Search over biaxial strain in the (0001) plane for a target density in Os (hcp)

At which biaxial strain in the (0001) plane does the density of Os (hcp) come to 23.376 g/cm³, within 0.050 g/cm³? The question was answered with PBEsol calculations carried out in ABINIT 10.8.3. Runs are available at -1.6, -0.8, 0, +0.8 and +1.6 % and at no other settings, which means the setting in question can only be one of these.

The first run, at 0 %, gives 22.770 g/cm³. It is known that stretching a crystal usually lowers its density. With the current value too low, this pointed the search toward -1.6 %, and the run there gave 23.346 g/cm³. This satisfies the tolerance, and the search is complete.